At what share of Cl replaced by F does the volume per atom of Cs2CdCl4 (I4/mmm) come to 24.582 Å³, within 0.600 Å³? Calculations with PBE+D3(BJ) in SIESTA answer this. The available settings are limited to 0, 25, 50, 75 and 100 %.

Our first try is at 100 %, which gives 21.389 Å³. The first run already used a setting at one end of the range, and its result came out too low. That leaves only the settings on one side, so the next run uses 75 %, which gives 24.989 Å³. This is close enough to the target, and no further runs are needed.